Among 15 crystals of three elements, the one with a net spin moment per atom of 0.825 μB is to be found, to within 0.100 μB. The candidates are calculated one at a time in VASP with PBE+U.

The volume per atom of each candidate is known from earlier calculations and is listed in the following table.

```
candidate                  volume per atom (Å³)
GdMo4Si2 (P4_2/mnm)                        17.1
V2Pb2O7 (Imma)                             12.9
Y2CoO4 (Cmce)                              12.6
CoAg5O4 (Pmn2_1)                           15.6
Mn8AgO13 (R-3)                             11.5
Co2Bi3O7 (Cmc2_1)                          13.6
GdNiSi3 (P2/m)                             16.7
YCo2F8 (I-42m)                             12.2
GdMnSb3 (Pbcm)                             24.2
Eu5Ga3Pt2 (Cmcm)                           28.5
NiAg4F7 (F-43m)                            18.3
Gd3NiSn2 (Pnma)                            26.4
GdAu3Pb6 (Cmcm)                            28.7
CsMnF3 (cubic perovskite)                  17.0
TlCo5F12 (Cmmm)                            13.2
```

Earlier results for crystals of three elements show that those with a larger volume per atom mostly have a larger net spin moment per atom. This is used to guide the choice of the next candidate.

1. The search is started with TlCo5F12. Its net spin moment per atom comes out as 0.142 μB.
2. The value is too low. The next candidate is therefore GdNiSi3, whose volume per atom of 16.7 Å³ is larger, and 0.000 μB is found for it.
3. For GdNiSi3, the result moved away from the target rather than towards it. It can be seen that volume per atom is not the only thing that matters. The search is therefore carried on. A larger volume per atom should bring the value up, so NiAg4F7 is chosen, with 18.3 Å³. Its result is 0.083 μB.
4. This result is too low, so a crystal with a larger volume per atom is chosen next: GdMnSb3, whose volume per atom is 24.2 Å³. It gives 0.870 μB.

The crystal that was sought has thus been found.